The question is at which pressure the lattice thermal conductivity at 300 K of BAsO4 (I-4) reaches 32.70 W/(m K), within 0.60 W/(m K). This is answered by calculations with PBEsol in GPAW. Only a fixed set of settings can be used for the runs, namely 0, 2.5, 5 and 10 GPa.

Starting at 5 GPa, the result is 34.61 W/(m K). Too high a value is obtained. To find the direction, a further run was made at 10 GPa, with a result of 31.47 W/(m K). Neither 5 GPa nor 10 GPa gives a result within tolerance, although the target of 32.70 W/(m K) lies between them and no setting exists in between. The nearer of the two is 10 GPa, at 31.47 W/(m K). Interpolating linearly, the target would be reached at about 8.0 GPa.